Which of these 11 crystals of three elements has a band gap of 0.54 eV, within 0.10 eV? I calculate the band gap one candidate at a time, with MS0 in VASP. Structural relaxation was done separately, with r2SCAN+D3(BJ). Known mean atomic mass for all candidates:

| candidate | structure | mean atomic mass (u) |
|---|---|---|
| HfPtS4 | P-3m1 | 83.64 |
| TiTeSe | P2_1/m | 84.81 |
| H2Se6C7 | P-1 | 37.33 |
| HfTeSe | P2_1/m | 128.35 |
| ZnGe2H6 | P2_1/c | 24.08 |
| Te6H2C7 | P-1 | 56.78 |
| SnTeSe | P2_1/m | 108.43 |
| ZrHfS4 | P-3m1 | 66.33 |
| HfSnS4 | P-3m1 | 70.91 |
| ZnH6C2 | P2_1/c | 10.61 |
| H2C7S6 | P-1 | 18.56 |

Earlier results for crystals of three elements show that those with a higher mean atomic mass mostly have a smaller band gap. I use this to choose candidates. I start with H2C7S6. Its band gap comes out at 1.62 eV. Too high. Moving to a higher mean atomic mass, the next choice is Te6H2C7 (56.78 u), which yields 0.49 eV. Te6H2C7 meets the target with 0.49 eV.